Calculations with PBEsol in the unnamed code are used to find a biaxial strain in the (0001) plane for LiNbO3 (R3c). At that setting, the maximum zone-centre phonon frequency without LO shift should equal 869.29 cm⁻¹ within 0.70 cm⁻¹. Calculations are available only at the following settings: -2, -1, 0, +1 and +2 %.

At −2 %, the starting point, the value is 883.91 cm⁻¹. The value from the first run is too high. That run used the outermost setting, so nothing lies further in that direction. We therefore turn to −1 %, and obtain 879.75 cm⁻¹. The value approached the target without reaching it. We therefore go on to 0 %, which yields 875.91 cm⁻¹. A linear estimate from the last two results points to about +1.7 %. We take the closest setting, +2 %, and obtain 869.36 cm⁻¹. This lies within the tolerance of the target, so the search ends.